The question is which of 12 crystals of space group P-4m2 has a band gap of 1.30 eV within 0.10 eV. To answer it, we calculate the band gap with mBJ in VASP, taking the candidates one by one. The crystal structures used here had been relaxed beforehand with PBE. The table below lists the mean atomic mass of every candidate, which is known in advance.

| candidate | mean atomic mass (u) |
|---|---|
| HfTiO4 | 48.4 |
| GaInSb2 | 107.0 |
| AlInAs2 | 72.9 |
| HfGeO4 | 52.5 |
| Zn2TeSe | 84.3 |
| In2AsP | 83.9 |
| GaInAs2 | 83.6 |
| GaAlN2 | 31.2 |
| GaInN2 | 53.1 |
| GaInP2 | 61.6 |
| Ga2AsP | 61.3 |
| CdCoTe2 | 106.6 |

For crystals of space group P-4m2, earlier results suggest that the mean atomic mass and the band gap tend to move in opposite directions: a higher mean atomic mass mostly comes with a smaller band gap. This helps us choose among the candidates.

1. The search opens with GaInP2, whose calculated band gap is 1.77 eV.
2. This is too high, so a crystal with a higher mean atomic mass is chosen next: AlInAs2, with a mean atomic mass of 72.9 u. It gives 1.34 eV.

The result lies close enough to the target of 1.30 eV, and this crystal is therefore the one sought.